# Finding the pressure at which MgCdC12 (P6/mmm) attains a chosen volume per atom

This section concerns the pressure needed for the volume per atom of MgCdC12 (P6/mmm) to reach 9.476 Å³, within a tolerance of 0.100 Å³. I ran PET-MAD-S 1.6 calculations in UPET at successive settings. Calculations can be carried out only at the following settings: 0, 5, 10, 15 and 20 GPa.

My first run used 0 GPa and gave a value of 11.817 Å³. Given that pressure lowers the volume per atom, and that the value so far was too high, the appropriate next setting was 5 GPa. At this setting I found 10.716 Å³. A straight line through the last two runs reaches the target at about 10.6 GPa. The nearest available setting is 10 GPa, which gave 10.312 Å³. The last two runs, joined by a straight line, point to about 20.3 GPa. At 20 GPa, the closest available setting, I obtained 9.448 Å³. The result agrees with the target within the tolerance, and the search was complete after four runs.